This search addresses the strain along [001] under uniaxial stress at which Sb4S4I3Br (Pm) attains a volume per atom of 28.34 Å³ (tolerance 0.02 Å³), using UPET 0.3.1 at the PET-OMat-S+D3(BJ) level. The search was confined to the discrete settings -0.5, 0, +0.5 and +1 %.

At 0 %, a value of 28.23 Å³ is obtained.

The value obtained so far was too low. Since stretching a crystal usually gives it more volume, the search was moved to +0.5 %, where 28.29 Å³ was obtained.

A straight line through the last two runs reaches the target at about +0.92 %. The nearest available setting, +1 %, gives 28.37 Å³.

No setting meets the tolerance. The neighbouring settings +0.5 % and +1 % give results either side of the target of 28.34 Å³, but neither lies close enough. The nearer is +1 %, with 28.37 Å³, and a straight line between the two results reaches 28.34 Å³ at about +0.81 %.